This search targets a volume per atom of 8.523 Å³ (within 0.008 Å³) for B2PN (I-42d) by varying the biaxial strain in the (110) plane. All runs use SevenNet-0 in SevenNet. The settings available to me were 0, +0.5, +1 and +1.5 %, and I have no results in between.

At 0 %, the first calculation yields 8.409 Å³. At this point my result was too low. It is known that stretching a crystal usually gives it more volume, so the next setting I chose was +1 %, and it yielded 8.520 Å³. The result agrees with 8.523 Å³ within the tolerance, which concluded the search. In total I made two runs.